Find, with PET-MAD-S 1.6+D3(BJ) in UPET 0.3.1, the biaxial strain in the (001) plane that gives BaZrO3 (cubic perovskite) an in-plane stress of −13.25 GPa within 1.00 GPa. Runs are possible only at -3, -1.5, +1.5 and +3 %.

At +3 %: 9.10 GPa. Value too high. Since more stretching needs more tensile stress, next: +1.5 %, giving 4.95 GPa. Going on in the same direction, the run at −3 % gives −12.71 GPa. The target of −13.25 GPa is met within the tolerance, and the search stops here.